Suppose we need GeSnO3 (C2/m) with a density of 5.73 g/cm³, within 0.01 g/cm³. Which biaxial strain in the (001) plane achieves this? Calculations with PET-OMat-S+D3(BJ) in UPET will tell. Calculations are available only at the following settings: -1.5, -0.75, 0, +0.75 and +1.5 %.

The first run, at -0.75 %, gives 5.96 g/cm³. So far the result is too high. We know that stretching a crystal usually lowers its density. Following that, the next run uses 0 % and yields 5.88 g/cm³. Drawing a straight line through the last two points gives an estimate of about +1.41 %. We run the nearest setting, +1.5 %, and get 5.73 g/cm³. This is within the tolerance, so the search ends.